## Screening crystals of space group Im-3m for a target shear modulus

This brief searches 11 crystals of space group Im-3m for a shear modulus of 74.97 GPa within 4.00 GPa. Candidates are calculated one by one with PBEsol in the unnamed code.

For each candidate, the mean nearest-neighbour distance from earlier calculations is as follows.

```
candidate  mean nearest-neighbour distance (Å)
Sr3Ca4La                                 3.822
GaNi4Ge3                                 2.521
Al4CoNi3                                 2.472
Y3ScCu4                                  2.922
Sc4Al3Ru                                 2.859
Li4Ti3Nb                                 2.699
Fe4Co3Pt                                 2.481
Ti3Mo5                                   2.705
Al4Rh3Ru                                 2.572
Mn3AlCo4                                 2.433
V7Pt                                     2.571
```

For crystals of space group Im-3m, earlier data link a larger mean nearest-neighbour distance to a lower shear modulus in most cases, and this steers the selection. A first calculation, for Sr3Ca4La, gives 9.55 GPa. Below target. Next is Y3ScCu4, whose mean nearest-neighbour distance is smaller, at 2.922 Å. It returns 37.39 GPa. The last result is too low, so a crystal with a smaller mean nearest-neighbour distance comes next: GaNi4Ge3, at 2.521 Å. It gives 24.79 GPa. Against the rule of thumb, GaNi4Ge3 lands further from the target. The mean nearest-neighbour distance alone does not decide the outcome, and the search goes on. As the value is below the target, Mn3AlCo4 is chosen next for its smaller mean nearest-neighbour distance of 2.433 Å. It yields 118.27 GPa. By a linear estimate, the target corresponds to a mean nearest-neighbour distance of about 2.474 Å. Of the remaining candidates, Al4CoNi3 is closest at 2.472 Å. Its result is 74.06 GPa. The result is close enough to the target, and the search among crystals stops here.